At which pressure does the density of ZrTaCu2 (P4mm) come to 10.790 g/cm³, within 0.020 g/cm³? Calculations with EAM, performed in LAMMPS, are used to answer this. Only the following settings can be evaluated: 0, 2, 4 and 6 GPa.

The starting point is 6 GPa. The result there is 11.265 g/cm³. With the result too high, the next setting is chosen on the side indicated by physics: pressure raises the density. The run at 4 GPa returns 11.113 g/cm³. Using a linear estimate from the last two runs, the target lies at about −0.2 GPa. The nearest available setting, 0 GPa, gives 10.797 g/cm³. The result is close enough to the target, and the search stops after three runs.